Goal: find the biaxial strain in its plane that brings the ionisation energy of SbAsTe2Se (single layer) to 5.14 eV within 0.02 eV, using PBEsol calculations in VASP 6.6.1. I can run the calculation at 0, +1.5, +3 and +6 % and at no other setting.

Starting point: 0 %, with a result of 4.94 eV. I began at one end of the available settings. The value was too low, so the only settings left to try were on one side, and I continued with +3 %. It gave 5.15 eV. That meets the target within tolerance. I ended the search after two runs. Exactly 5.14 eV would need about +2.86 %, interpolated between the runs.